Finding the pressure that gives Al2Cu2Ag2Au3 (P3m1) a chosen density

The question is at which pressure the density of Al2Cu2Ag2Au3 (P3m1) reaches 12.129 g/cm³, within 0.020 g/cm³. Calculations with PBEsol in VASP are used to answer it. The accessible settings are limited to 0, 1.5, 3, 4.5 and 6 GPa.

The initial run is made at 3 GPa and gives 12.240 g/cm³. The value so far is too high. It is known that pressure raises the density. The next run therefore uses 0 GPa, which gives 11.998 g/cm³. A linear estimate from the last two results points to about 1.6 GPa. The closest setting that can be used is 1.5 GPa. It yields 12.121 g/cm³. With this value the target is reached within the tolerance. The search is complete.

The table below lists all runs described above. They appear in the order in which they were made.

```
pressure (GPa),density (g/cm³)
3,12.240
0,11.998
1.5,12.121
```